At what share of Se replaced by S does the density of Se (Pbam) reach 5.4 g/cm³, within 0.1 g/cm³? Calculations with rev-vdW-DF2 in CP2K are used to answer this. Calculations are available only at 0, 12.5, 62.5, 75 and 100 %.

At 75 %, the first run yields 3.3 g/cm³. The value is below the target. Since a single run gives no direction, a second run follows at 62.5 %, with 3.7 g/cm³.

A straight line through the two latest runs meets the target at roughly 9 %. The next run is therefore at 12.5 %, the nearest available setting, giving 5.1 g/cm³. The last two runs, joined by a straight line, point to about 2 %. At 0 %, the nearest available setting, the result is 5.5 g/cm³. The result lies within the tolerance, so the search stops here.